Search over 16 crystals that contain silicon for a density of 5.649 g/cm³, to within 0.400 g/cm³. Calculations: PET-OMat-S in UPET, one crystal at a time.

Before starting, the mean atomic mass of each crystal is available, as follows.

```json
[
  {"candidate": "Nb2CoNi2Si4 (P3m1)", "mean atomic mass (u)": 53},
  {"candidate": "NbSiC2 (P-4m2)", "mean atomic mass (u)": 36},
  {"candidate": "HfSiSn2O8 (I-4)", "mean atomic mass (u)": 48},
  {"candidate": "HfTaSi4 (F222)", "mean atomic mass (u)": 79},
  {"candidate": "LaNi2SiGe (Fmm2)", "mean atomic mass (u)": 71},
  {"candidate": "Pt6Si3Ge (C2/m)", "mean atomic mass (u)": 133},
  {"candidate": "TaMnSi4 (C2/m)", "mean atomic mass (u)": 58},
  {"candidate": "NiIrSiGe (Pmc2_1)", "mean atomic mass (u)": 88},
  {"candidate": "Si5Ge2 (Imma)", "mean atomic mass (u)": 41},
  {"candidate": "Si5C3 (Cmm2)", "mean atomic mass (u)": 22},
  {"candidate": "ZrVSiC (R3m)", "mean atomic mass (u)": 46},
  {"candidate": "Si3Ge7 (R3m)", "mean atomic mass (u)": 59},
  {"candidate": "Ta3Mo3Si2C4 (P3m1)", "mean atomic mass (u)": 78},
  {"candidate": "TaSi (CsCl type)", "mean atomic mass (u)": 105},
  {"candidate": "WSi2 (P6_422)", "mean atomic mass (u)": 80},
  {"candidate": "Ir2SiGe (P2_1)", "mean atomic mass (u)": 121}
]
```

For crystals that contain silicon, a higher mean atomic mass has mostly gone with a higher density in earlier results. This guides the choice here. Started with NiIrSiGe. Its density comes out at 10.399 g/cm³. Result above target. Next candidate ZrVSiC, whose mean atomic mass of 46 u is lower. It gives 5.444 g/cm³. This is the crystal sought (target 5.649 g/cm³). Search stopped after two runs.